## Screening of crystals that contain manganese for a set density

The aim is to find, among 15 crystals that contain manganese, one with a density of 8.51 g/cm³, within 0.20 g/cm³. Candidates are calculated one at a time with PBEsol in Quantum ESPRESSO 7.5. The mean atomic mass of each candidate is already known and is listed below.

| candidate | structure | mean atomic mass (u) |
|---|---|---|
| Mn3In2Ru3C2 | P4mm | 72.17 |
| MnFeNi3Pt3 | P-4m2 | 109.01 |
| Ba3Mn2IrO9 | R3m | 57.21 |
| MnCr2Co | P3m1 | 54.47 |
| LiMnF3 | R-3 | 23.77 |
| MnFeCoPd | Pmmm | 69.03 |
| Mn5ZnO8 | F-43m | 33.43 |
| MnHgSeS | R3m | 91.64 |
| MnAlFe2 | Heusler | 48.40 |
| Mn2FeSe2S | P3m1 | 59.29 |
| ZrTiMn2O6 | R3 | 34.50 |
| TaMnAlCo | F-43m | 80.45 |
| MnNi | Amm2 | 56.82 |
| MnPd3 | Cu3Au type | 93.55 |
| MnCo2 | CdI2 type | 57.60 |

The choice is guided by earlier results for crystals that contain manganese: those with a higher mean atomic mass mostly have a higher density. The first candidate is MnFeCoPd, with a density of 9.04 g/cm³. Since the result is too high, MnCo2 is chosen for its lower mean atomic mass (57.60 u). It gives 9.57 g/cm³. MnCo2 moved the result away from the target. Mean atomic mass is evidently not the only factor, and the search continues. MnAlFe2 follows, as its mean atomic mass of 48.40 u is lower and the last result was too high. The result is 7.32 g/cm³. The last two results, joined by a straight line, suggest a mean atomic mass near 53.27 u. Next is MnCr2Co (54.47 u), the closest remaining, with 8.46 g/cm³. This matches the target of 8.51 g/cm³ within the tolerance, and after four runs the crystal sought has been found.